## Matching a set value of effective hole mass in a screen of crystals of two elements

It was to be determined which of 13 crystals of two elements has an effective hole mass of 0.618 mₑ within 0.070 mₑ. Candidates were calculated one after the other using GPAW 26.7.0 at the PBEsol level.

From earlier calculations, the following values of band gap are available for the candidates.

```
candidate         band gap (eV)
Si9C (I-4)                0.666
TiO2 (I4_1/amd)           2.094
Ge3C5 (Cm)                0.870
SnS2 (Fd-3m)              1.065
Si5Ge (Imm2)              0.448
SiGe (P-3m1)              0.375
SiGe (wurtzite)           0.351
CaF2 (fluorite)           7.211
SiGe2 (I-4m2)             0.416
NaBr (rock salt)          4.076
CaC2 (P-1)                1.189
Cs3Sb (Fm-3m)             0.856
Li3P (P6_3/mmc)           0.616
```

Earlier results for crystals of two elements show that those with a larger band gap mostly have a larger effective hole mass. This is used to guide the choice of candidates.

A first calculation for Si9C gave 0.348 mₑ. The value falls short of the target. Accordingly, CaC2, whose band gap is larger at 1.189 eV, was calculated next and yielded 2.179 mₑ. A linear estimate from the last two results placed the target at a band gap of about 0.743 eV. The nearest candidate left was Cs3Sb (0.856 eV), which gave 0.652 mₑ. The target of 0.618 mₑ is thus met within the tolerance, and the search is concluded after three runs.